**Setting pressure to obtain a target mean nearest-neighbour distance for TiH2 (fluorite)**

The question was which pressure gave TiH2 (fluorite) a mean nearest-neighbour distance of 1.9108 Å, within 0.0010 Å. It was answered with calculations using PBE in CP2K 2026.2. The set of settings at which runs could be made was restricted to 0, 1.5, 3, 4.5 and 6 GPa.

The first run, at 0 GPa, gave 1.9173 Å.

The current value was too high, and pressure usually brings the atoms closer together. Accordingly, 1.5 GPa was chosen as the next setting. Its run gave 1.9107 Å.

This was within the tolerance of the target, and the search ended after two runs.

Interpolated between the runs, the setting for exactly 1.9108 Å was about 1.48 GPa.